Calculations with G0W0@PBE in ABINIT 10.8.3 were used to find the biaxial strain in the (001) plane that brought the minimum direct gap of SiO2 (rutile) to 7.52 eV, within 0.03 eV. Structures used here came from an earlier relaxation with PBE. Only the settings -3.6, -2.4, -1.2 and 0 % were available for runs.

The first run, at -1.2 %, gave 7.73 eV. Too high. With only one point the direction was not known, so a second run followed at 0 %, giving 7.51 eV. This result was close enough to the target of 7.52 eV, within the tolerance, and the search was finished.